### Worked example: tuning the mean nearest-neighbour distance of MnNi (Amm2) through the pressure

For MnNi (Amm2), we look for the pressure at which the mean nearest-neighbour distance comes to 2.425 Å, allowing a deviation of 0.003 Å. Each run uses PBEsol in VASP. Calculations are available only at the following settings: 0, 5, 10 and 15 GPa.

Starting at 0 GPa, the calculation yields 2.460 Å.
So far the result is too high. We know that pressure usually brings the atoms closer together. Following that, the next run uses 10 GPa and yields 2.425 Å.
Here the result meets the target within the tolerance, and the search is complete after two runs.